## Which biaxial strain in the (11-20) plane gives SiO2 (P6_322) the wanted in-plane stress

The target is an in-plane stress of 2.4 GPa for SiO2 (P6_322), with a tolerance of 0.2 GPa. The setting varied is biaxial strain in the (11-20) plane. Each run is a CHGNet 0.3.0 calculation in the chgnet package. No setting other than -1.5, -0.75, +0.75 and +1.5 % is open for a run.

The first run, at -1.5 %, gives -0.8 GPa. A value that is too low calls for a change of setting. It is known that more stretching needs more tensile stress. This points to +0.75 %. With +0.75 %, the value is 1.2 GPa. The next setting comes from a straight line through the last two runs, which gives about +2.10 %. The nearest available choice is +1.5 %. The run there gives 2.4 GPa. The result meets the target within the tolerance. No further runs are needed.